Calculations with CHGNet 0.3.0 in the chgnet package are used to determine the pressure at which Zn4SeS3 (P3m1) has a density of 4.31 g/cm³, to within 0.01 g/cm³. Calculations are available only at the following settings: 0, 1.5, 3 and 4.5 GPa.

The first run, at 3 GPa, gives 4.48 g/cm³. The current value is too high, and the physics offers a clear guide here: pressure raises the density. Following this, the search turns to 1.5 GPa, where the value is 4.40 g/cm³.

A linear estimate from the last two results places the target near −0.2 GPa. We therefore run at 0 GPa, the closest available setting, and obtain 4.31 g/cm³. The value falls within the tolerance, and the search stops here, having used three runs.